## Searching crystals that contain oxygen for a target band gap

One candidate at a time, PBEsol calculations in VASP 6.6.1 give the band gap of 10 crystals that contain oxygen, with the aim of reaching 3.7 eV within 0.1 eV.

The table below collects the formation energy of the candidates, as found in earlier calculations.

```
candidate	formation energy (eV/atom)
La2NiBiO6 (P4/mmm)	-2.0000
LaZnPO (R-3m)	-1.9368
HfCrO2 (P321)	-2.0274
SnSbO4 (I-4m2)	-1.4867
K4PbO4 (P-1)	-1.3269
Ti4In2CO (P-3m1)	-1.1012
Hf6CO (P312)	-0.9886
Zr2SiGeO8 (Pmmm)	-2.6909
YScTa2O8 (Cm)	-3.2207
LaInO3 (Pnma)	-2.6172
```

Since earlier results for crystals that contain oxygen show that those with a higher formation energy mostly have a smaller band gap, the formation energy of each candidate offered a guide to where its band gap would lie. The search starts with Zr2SiGeO8, which gives a band gap of 1.4 eV. The result lies below the target. The next candidate therefore has a lower formation energy: YScTa2O8, at -3.2207 eV/atom, which gives 3.7 eV. YScTa2O8 meets the target with 3.7 eV, after two runs.